### Matching a required longitudinal speed of sound within crystals of space group C2/m that contain oxygen

This entry records a search among 12 crystals of space group C2/m that contain oxygen for one with a longitudinal speed of sound of 5.653 km/s, within 0.100 km/s. Candidates are calculated one after another with MACE-MPA-0, using MACE 0.3.16.

Earlier calculations give the following mean nearest-neighbour distance for the candidates:

```
candidate   mean nearest-neighbour distance (Å)
ThZr2O6                                  2.0878
Zr2TiSiO8                                1.8962
AlIn2Cu3O6                               1.9281
Ba2LaNbO6                                2.2108
Ba2RuPbO6                                2.2287
HfTi2RuO8                                1.9886
BaMg2Hg3O6                               2.0926
Y2Si2O7                                  1.7580
Sr2HfTaO6                                2.1557
CdCu2SnO4                                1.9401
Mg4ZrSiO8                                1.9236
Ba2ZrRuO6                                2.2045
```

For crystals of space group C2/m that contain oxygen, previous results suggest that the longitudinal speed of sound is mostly lower when the mean nearest-neighbour distance is larger, and the candidates are chosen with this in mind.

The first calculation, for Ba2LaNbO6, gives a longitudinal speed of sound of 5.425 km/s. This is too low, so a crystal with a smaller mean nearest-neighbour distance is tried next: Ba2ZrRuO6, whose mean nearest-neighbour distance is 2.2045 Å. It gives 5.720 km/s. The search is complete after two runs, as this is the crystal sought.